KN3 (I4/mcm): finding the biaxial strain in the (001) plane that gives a chosen volume per atom

At which biaxial strain in the (001) plane does the volume per atom of KN3 (I4/mcm) come to 27.5 Å³, within 0.1 Å³? I answered this with r2SCAN calculations in VASP 6.6.1. The available settings are -1.5, -0.75, 0, +0.75 and +1.5 %. No runs are possible between or beyond these values.

I started at −1.5 %, which gave 27.1 Å³.

The value so far is too low. Since stretching a crystal usually gives it more volume, I moved to −0.75 %, which gave 27.5 Å³. Since this lies within the tolerance, no further runs were needed. The search took two runs in total.